Using MACE with MACE-MPA-0, I searched for the strain along [001] under uniaxial stress at which the volume per atom of In2SbAs (P-4m2) comes to 33.1 Å³, within 0.1 Å³. For this check, the available settings are -1.5, 0, +1.5 and +3 %, so the answer has to come from one of those.

At 0 % the result is 32.8 Å³. The value so far is too low. Since stretching a crystal usually gives it more volume, the next run goes to +1.5 %, which gives 32.9 Å³.

Still short of the target in the right direction, so I continued to +3 % and got 33.1 Å³. Good enough. The search ends here, after three runs in total.